## Screening crystals that contain lanthanum for a target effective hole mass

Target: an effective hole mass of 0.536 mₑ, within 0.050 mₑ. Candidates: 9 crystals that contain lanthanum. Method: LDA in CP2K, one candidate at a time.

The following table gives the known minimum direct gap of the candidates. All values are from earlier calculations.

| candidate | minimum direct gap (eV) |
|---|---|
| LaSF (P4/nmm) | 1.15 |
| La3Ti2N3O4 (I-4m2) | 0.86 |
| La2I3F3 (Amm2) | 2.45 |
| La2I3Br3 (Amm2) | 1.70 |
| LaYTe3 (P3m1) | 0.84 |
| LaAlGa2O6 (R3) | 3.25 |
| La2SeCl2F2 (R-3m) | 2.58 |
| NaLaTe2 (R-3m) | 1.94 |
| LaScO3 (P3m1) | 3.76 |

The choice follows a trend seen in earlier results for crystals that contain lanthanum. When the minimum direct gap is larger, the effective hole mass is mostly larger too. The first candidate is La2I3Br3. Its effective hole mass comes out as 0.725 mₑ. This is too high. So a crystal with a smaller minimum direct gap is next: LaSF, with 1.15 eV. It gives 0.602 mₑ. Too high. We pick a candidate with a smaller minimum direct gap, La3Ti2N3O4 (0.86 eV). The result is 0.548 mₑ. The search is complete. This is the crystal it was looking for.